### Which of the crystals of two elements has the wanted minimum direct gap

Among 9 crystals of two elements, find one with a minimum direct gap of 2.54 eV to within 0.30 eV. Each candidate needs its own PBEsol+D3(BJ) calculation in VASP. Before these calculations, each crystal structure had been relaxed with HSE06+D3. The table below gives the known mean atomic mass of each candidate.

```
candidate        mean atomic mass (u)
Sb2S3 (Pnma)                       68
SnS2 (R-3m)                        61
CF4 (C2/c)                         18
SiF4 (C2/c)                        21
CO2 (Pnma)                         15
Se2C (Pnma)                        57
SnF4 (C2/c)                        39
CS2 (Pnma)                         25
InSe (P6_3/mmc)                    97
```

For crystals of two elements, earlier results link mean atomic mass and minimum direct gap. Where the mean atomic mass is higher, the minimum direct gap is mostly smaller. That steers the search.

We begin with CO2. It gives 6.64 eV. This is above the target. Next comes Se2C, whose mean atomic mass is higher: 57 u. It gives 2.54 eV. This crystal meets the target of 2.54 eV. The search is complete.